At what number of layers does the band gap of HfSeS (P-3m1) come to 2.222 eV, within 0.009 eV? To find out, calculations were run with PBE0@PBE in GPAW 26.7.0. The crystal structures were relaxed beforehand with a different method, PBE+D3(BJ). Calculations are available only at the settings 1, 2, 3 and 4 layers.

The search begins at 3 layers, where the result is 2.071 eV. Since the result is too low and its dependence on the setting is not yet known, a second calculation is made at 4 layers, giving 2.047 eV. The last step went in the wrong direction, so the next run is made on the other side, at 2 layers. It gives 2.115 eV. The last step went in the right direction but not far enough, so the next run is made further on, at 1 layer. It gives 2.225 eV. Since this value is within the tolerance of the target value, no further runs are needed.